**Selection among sheets that contain chlorine by energy above the bulk**

Among 8 sheets that contain chlorine, one with an energy above the bulk of 0.19 J/m² is sought. The tolerance is 0.01 J/m². Calculations run one by one with UPET 0.3.1 and PET-OMat-S+D3(BJ).

The mean nearest-neighbour distance of every candidate is known from earlier calculations. It is listed below.

```
candidate          form  mean nearest-neighbour distance (Å)
ZnCl2          2 layers                                 2.47
GaTeCl         2 layers                                 2.35
ScCl3          2 layers                                 2.49
CuTe2Cl        3 layers                                 2.44
ZnCdCl4        3 layers                                 2.51
CaMg2Cl6       2 layers                                 2.53
Zn2NCl         3 layers                                 2.05
Cd3Br4Cl2  single layer                                 2.73
```

Among sheets that contain chlorine, a larger mean nearest-neighbour distance mostly goes with a lower energy above the bulk. This rule comes from earlier results. It is used to pick the next candidate.

For Zn2NCl, the first candidate, the energy above the bulk is 0.36 J/m².

This is above the target. The next candidate should have a larger mean nearest-neighbour distance. The choice is GaTeCl (2.35 Å), which gives 0.26 J/m².

The linear estimate from the last two results is a mean nearest-neighbour distance of roughly 2.56 Å. CaMg2Cl6, with 2.53 Å, is the closest of those left, and its result is 0.21 J/m².

The value is too high. The search moves to a larger mean nearest-neighbour distance. For Cd3Br4Cl2, with 2.73 Å, the result is 0.19 J/m².

This crystal meets the target of 0.19 J/m². The search ends here.